You wanted to know at which biaxial strain in the (100) plane SnO2 (rutile) has a density of 7.066 g/cm³, to within 0.010 g/cm³. I ran HSE06 in the unnamed plane-wave code at several settings to find out. Only -3.6, -2.4, -1.2 and 0 % are available as settings for these runs.

At 0 %, the first result was 6.942 g/cm³.

With the current value too low, and given that stretching a crystal usually lowers its density, the sensible next step was -2.4 %. It produced 7.071 g/cm³.

With 7.071 g/cm³ at -2.4 %, the target of 7.066 g/cm³ is reached, in two runs altogether.